### The share of K replaced by Rb that gives KH (rock salt) a chosen density

The target is a density of 1.87 g/cm³ for KH (rock salt), within 0.06 g/cm³. The setting to vary is share of K replaced by Rb. Each run uses PBEsol in VASP. The settings at which a calculation may be performed are restricted to 0, 25, 50, 75 and 100 %.

The first run is at 100 %. It gives 2.76 g/cm³. An end setting was tried first, and the value was too high. The remaining settings all lie on one side of it. Next comes 75 %, which gives 2.48 g/cm³. Draw a straight line through the last two results. It meets the target near 21 %. The closest setting is 25 %, which gives 1.86 g/cm³. At 25 % the value is 1.86 g/cm³. That is within the tolerance. The search is done after three runs.

All runs are collected in the table below. The order is the order of calculation.

| share replaced (%) | density (g/cm³) |
|---|---|
| 100 | 2.76 |
| 75 | 2.48 |
| 25 | 1.86 |